For HfO2 (Pca2_1), the biaxial strain in the (001) plane is sought at which the mean nearest-neighbour distance equals 2.039 Å to within 0.002 Å. The calculations use PBEsol in CP2K. The runs are restricted to the settings -3.6, -2.4, -1.2 and 0 %. Intermediate values cannot be computed.

Starting at -3.6 %, the result is 2.014 Å. The value obtained is too low. Physically, stretching a crystal usually moves its atoms apart. The search accordingly proceeds to -2.4 %, with a result of 2.026 Å. Drawing a straight line through the last two results places the target at about -1.1 %. The run is made at -1.2 %, the nearest setting, and gives 2.038 Å. This is within the tolerance, and the search ends here.

The following table gives every run described so far, in order of execution.

| strain (%) | mean nearest-neighbour distance (Å) |
|---|---|
| -3.6 | 2.014 |
| -2.4 | 2.026 |
| -1.2 | 2.038 |